Among 12 crystals of space group R3, we want one whose formation energy is −1.0234 eV/atom, within 0.1000 eV/atom. The formation energy comes from PBE calculations in GPAW, one crystal at a time.

Earlier calculations provide one more number per candidate, the volume per atom. See the table.

| candidate | volume per atom (Å³) |
|---|---|
| AlIn6Sb7 | 35.1 |
| SrScMnFeO6 | 11.4 |
| Nb3AlPtMo3 | 16.4 |
| Mg2ZrGeO6 | 10.9 |
| Fe8Si6GeSn | 12.1 |
| Hf3Si3N8 | 11.9 |
| Al2GeSnO6 | 10.7 |
| AlIn3O6 | 11.9 |
| Ni3RuSi4 | 11.9 |
| MgCdW2O6 | 11.7 |
| Sc2AlGaO6 | 10.6 |
| Mg2TiSiO6 | 9.8 |

Earlier results for crystals of space group R3 show a pattern. Those with a larger volume per atom mostly have a higher formation energy. This guides our choice. Candidate 1 is SrScMnFeO6. We get a formation energy of −2.2348 eV/atom. Too low. We move to a larger volume per atom and choose Nb3AlPtMo3, whose volume per atom is 16.4 Å³. The result is −0.2556 eV/atom. A linear estimate from the last two results gives a volume per atom of about 14.5 Å³. Among the crystals left, Fe8Si6GeSn is nearest, at 12.1 Å³. It gives −0.2823 eV/atom. This is too high. So we pick a crystal with a smaller volume per atom: Hf3Si3N8, with 11.9 Å³. It gives −1.0550 eV/atom. So this crystal is the one we wanted. We stop.